Which of 11 films that contain tellurium has an electron affinity of 4.056 eV, give or take 0.030 eV? To answer this, we calculate the electron affinity of one candidate after another, using LDA in SIESTA.

From earlier calculations we know the band gap of each candidate, and these values are collected in the table that follows.

| candidate | crystal structure | film | band gap (eV) |
|---|---|---|---|
| Pb2TeSe(010) | – | 8 Å, Se at the surface | 0.466 |
| Zn2TeSe(11-20) | R3m | 8.3 Å | 1.883 |
| Zn3TeSe2(10-10) | – | 10 Å, Te at the surface | 1.213 |
| CdTe(110) | – | 9 Å, Te at the surface | 1.569 |
| GeSnTeSe(11-20) | R3m | 4.2 Å | 0.830 |
| ZnHgTeSe(11-20) | P3m1 | 6.4 Å | 1.790 |
| PbTe(010) | – | 8 Å, Te at the surface | 0.536 |
| CdGe2Te3(11-20) | – | 13 Å, Cd at the surface | 0.455 |
| Zn2CdHg3Te6(010) | Cm | 13.4 Å | 1.189 |
| CaPbTe2(11-20) | – | 9 Å, Te at the surface | 1.426 |
| SrPbTe2(110) | – | 9 Å, Pb at the surface | 0.798 |

We can guide the search with a trend seen in earlier results for films that contain tellurium: where the band gap is larger, the electron affinity is mostly smaller.

Our first choice is CdTe(110). Its electron affinity is 3.850 eV. Because the value is below the target, we look for a smaller band gap and take Zn2CdHg3Te6(010) (1.189 eV). Its result is 4.042 eV. This is the crystal we wanted, found after two runs.